## Finding the strain along a shortest lattice vector under uniaxial stress that gives Hg6Si2O7 (single layer) the wanted electron affinity

To find the strain along a shortest lattice vector under uniaxial stress that gives Hg6Si2O7 (single layer) an electron affinity of 3.552 eV (within 0.005 eV), I ran GPAW 26.7.0 with PBE at several settings. We can only run it at -2.4, -1.2, 0, +1.2 and +2.4 %.

I began with a run at -1.2 %. It came out at 3.493 eV. That is too low. One run doesn't tell which way to go, so I ran a second one at -2.4 %. It gave 3.482 eV. The value moved away from the target, so I turned around. A run at 0 % gave 3.517 eV. A straight line through the two latest results hits the target near +2.4 %. The nearest setting is +2.4 %, and there the result was 3.588 eV. Drawing a straight line through the last two points gives about +1.2 %. The closest I could run was +1.2 %, which gave 3.550 eV. This lies within the tolerance of the target. The search took five runs.